At what biaxial strain in the (010) plane is the strain normal to the plane of AlGa2InP4 (Cm) equal to -0.55 %, within 0.10 %? PET-MAD-S 1.6 calculations in UPET 0.3.1 give the answer. Runs are possible only at the following settings: -2, -1, +1 and +2 %.

A run at -2 % yields 1.28 %. -1 % comes next, because a crystal that is stretched in a plane usually gets thinner across it and the value so far is too high. It gives 0.62 %.

A straight line through the two latest runs points to about +0.8 %. The run at +1 %, closest to it, gives -0.57 %. Close enough to the target. Search finished after three runs.